## Selection of a crystal by elastic constant C12 from crystals of space group P-6m2 that contain antimony

The aim is to find, among 11 crystals of space group P-6m2 that contain antimony, one with an elastic constant C12 of 92.5 GPa, within 3.0 GPa. Candidates are calculated one after the other with SevenNet-0 in SevenNet 0.13.0. Earlier calculations give the formation energy of each candidate:

| candidate | formation energy (eV/atom) |
|---|---|
| Na6BiSb | -0.4088 |
| InCu2Sb | -0.0092 |
| Na2LiSbO4 | -1.3604 |
| Gd2GaAu2Sb | -0.8402 |
| Mn2BiSb | 0.0977 |
| Ni2BiSb | -0.1505 |
| LiMn6In3Sb3 | 0.0193 |
| InAu2Sb | -0.1378 |
| InNi2Sb | -0.2228 |
| Na2AgSbO4 | -1.0732 |
| Ag2BiSb | 0.1074 |

The choice of the next candidate follows a trend from earlier results for crystals of space group P-6m2 that contain antimony: where the formation energy is higher, the elastic constant C12 is mostly lower. For InAu2Sb, the first candidate, the elastic constant C12 is 65.0 GPa. The value is too low. The candidate Na6BiSb has a lower formation energy, -0.4088 eV/atom, and its result is 16.0 GPa. With Na6BiSb, the value moved away from the target instead of toward it. The formation energy is only a rough guide. The search proceeds. Since the value is below the target, the search moves to a lower formation energy. Na2LiSbO4, at -1.3604 eV/atom, yields 93.5 GPa. Na2LiSbO4 meets the target of 92.5 GPa with 93.5 GPa, after three runs.